The target is an ionisation energy of 5.793 eV, within 0.040 eV. The candidates are 11 films that contain aluminium. One candidate at a time is calculated with PBEsol in the unnamed code.

The following table shows the band gap for each candidate. The values come from earlier calculations.

| candidate | crystal structure | film | band gap (eV) |
|---|---|---|---|
| AlN(110) | zinc blende | 12.4 Å | 2.7 |
| Al4GaAsP4(11-20) | R3m | 3.9 Å | 2.0 |
| AlGaIn2Sb4(11-20) | P3m1 | 8.9 Å | 1.0 |
| ZnAl4As4Se(11-20) | R3m | 8.0 Å | 1.2 |
| Al4GaSbAs4(11-20) | R3m | 8.2 Å | 0.8 |
| AlGaBi2(11-20) | P3m1 | 11.2 Å | 0.4 |
| Al2GaBSb2As2(010) | Cm | 10.0 Å | 0.6 |
| Ga3AlAs4(11-20) | R3m | 8.0 Å | 0.9 |
| Al2InAsP2(11-20) | P3m1 | 10.0 Å | 0.9 |
| AlGaAg2As2I2(100) | C2 | 12.3 Å | 0.9 |
| AlGa4As3P2(100) | I-4m2 | 5.9 Å | 0.2 |

This search draws on earlier results for films that contain aluminium. In those, the ionisation energy was mostly higher when the band gap was larger. The next candidate is chosen accordingly.

The calculation for AlGa4As3P2(100) comes first. Its ionisation energy is 5.195 eV.

The result falls short. Next comes ZnAl4As4Se(11-20), with a larger band gap of 1.2 eV. The calculation gives 5.418 eV.

This is below the target. The next candidate should have a larger band gap. The choice is Al4GaAsP4(11-20) (2.0 eV), which gives 5.882 eV.

The search ends without a match. The results so far and the rule that guided the search place the wanted band gap between 1.2 eV and 2.0 eV. No untried candidate has a band gap in that range. The closest result was that of Al4GaAsP4(11-20), at 5.882 eV.